Which share of Hf replaced by Sn gives HfS2 (CdI2 type) a density of 5.07 g/cm³, within 0.08 g/cm³? Each run is an r2SCAN+D3(BJ)-ATM calculation in the unnamed plane-wave code. Runs are limited to 0, 25, 50, 75 and 100 %.

Initial setting 0 % gives 5.95 g/cm³. The first run used a setting at one end of the available range, and its value came out too high. Only settings on one side remain, so the next run uses 25 %. It gives 5.52 g/cm³. The last two points put the target near 51 % on a straight line. Run at 50 %, the nearest available, gives 5.10 g/cm³. This is within the tolerance, so the search ends.